Finding the biaxial strain in the (0001) plane that gives Mg2TeS (P3m1) a target band gap

At what biaxial strain in the (0001) plane does the band gap of Mg2TeS (P3m1) come to 1.37 eV, within 0.02 eV? To find out, we ran PBEsol calculations in VASP 6.6.1 at several settings. The calculations can only be carried out at -2, -1, 0, +1 and +2 %, so the answer has to come from among these settings.

The search begins at -1 %, where the value is 1.45 eV.

Because the result is too high and the trend is not yet known, a second calculation follows at +1 %, with 1.60 eV.

The linear estimate from the last two runs is about -2.1 %. The closest setting we can use is -2 %, which yields 1.36 eV.

The run at -2 % gives 1.36 eV, which meets the target of 1.37 eV. In total, three runs were needed.